Runs with PBEsol in GPAW 26.7.0 are used to find the biaxial strain in the (0001) plane at which the mean nearest-neighbour distance of ZnCdTeSe (P3m1) equals 2.5716 Å within 0.0010 Å. Calculations are available only at the following settings: -1, -0.5, 0, +0.5 and +1 %.

The first run, at 0 %, gives 2.5824 Å. So far the result is too high. It is known that stretching a crystal usually moves its atoms apart. The search therefore continues with -1 % and obtains 2.5715 Å. Here the result meets the tolerance, and the search ends. An interpolation between the runs gives about -0.991 % for exactly 2.5716 Å.